## Matching a desired maximum zone-centre phonon frequency without LO shift within a set of crystals that contain selenium

The task is to find, among 12 crystals that contain selenium, a crystal whose maximum zone-centre phonon frequency without LO shift is 287.15 cm⁻¹, allowing a deviation of 9.00 cm⁻¹. We calculate the candidates one after another with PBEsol in GPAW. The table below lists the mean nearest-neighbour distance of each candidate, as known from earlier calculations.

| candidate | mean nearest-neighbour distance (Å) |
|---|---|
| MgCd2SeS2 (P3m1) | 2.503 |
| CaZnSe2 (P3m1) | 2.532 |
| MnCdTeSe (R3m) | 2.618 |
| CaZrSeO2 (P4/mmm) | 2.344 |
| Zn4Se3S (P-43m) | 2.377 |
| K5LiSe3 (P-62m) | 2.912 |
| CaZn3SeS3 (P3m1) | 2.369 |
| Pb4TeSe3 (Pm-3m) | 3.091 |
| ZrSe2 (P4_2/nmc) | 2.672 |
| NaAgSe (P4/nmm) | 2.826 |
| Zn3CdSe4 (Amm2) | 2.454 |
| OsSe2 (Pnnm) | 2.444 |

To choose among the candidates, we can draw on earlier results for crystals that contain selenium. In these, crystals with a larger mean nearest-neighbour distance mostly have a lower maximum zone-centre phonon frequency without LO shift. Our starting candidate is CaZnSe2, whose maximum zone-centre phonon frequency without LO shift is found to be 234.65 cm⁻¹. We are below the target, so we look for a smaller mean nearest-neighbour distance. The choice falls on Zn4Se3S, with 2.377 Å, which gives 289.16 cm⁻¹. Since the value lies within the tolerance, this is the crystal we set out to find. In total the search required two runs.